Among 11 films with (001) faces, which one comes to an electron affinity of 2.755 eV, within 0.080 eV? To find out, PBEsol calculations are run in VASP, one crystal at a time. The crystal structures were relaxed beforehand with PBE, a different method from the one used for these values.

The table below collects the band gap for every candidate, as found in earlier calculations.

| candidate | crystal structure | film | band gap (eV) |
|---|---|---|---|
| SiGe(001) | Pmma | 22.4 Å, H-capped | 0.625 |
| AlPO4(001) | P2_1 | 4.5 Å | 5.486 |
| MgGeO3(001) | C2/c | 10.3 Å | 2.019 |
| CeO2(001) | I4_1/amd | 5.9 Å | 1.306 |
| KBr(001) | rock salt | 6.7 Å | 4.325 |
| ScTaO4(001) | P2/c | 10.3 Å | 3.269 |
| In2WO6(001) | P4_2/mnm | 19.3 Å | 1.244 |
| Mg2ZnO3(001) | Immm | 13.6 Å | 1.395 |
| Ge(001) | P4_32_12 | 7.2 Å, H-capped | 1.397 |
| ScAl2InO6(001) | P2_1/c | 10.3 Å | 1.702 |
| AgCl(001) | rock salt | 16.8 Å | 0.866 |

The choice is guided by a trend seen earlier for films with (001) faces. Those with a larger band gap mostly show a smaller electron affinity. The search begins with CeO2(001), whose electron affinity is 3.573 eV. Since the value lies above the target, we take MgGeO3(001), whose band gap is larger at 2.019 eV. Its result is 4.654 eV. Contrary to the rule of thumb, MgGeO3(001) lands further from the target. The band gap is clearly not all that counts. We continue. Since the value lies above the target, we take AlPO4(001), whose band gap is larger at 5.486 eV. Its result is 2.797 eV. The result is within the tolerance. This is the crystal we were searching for.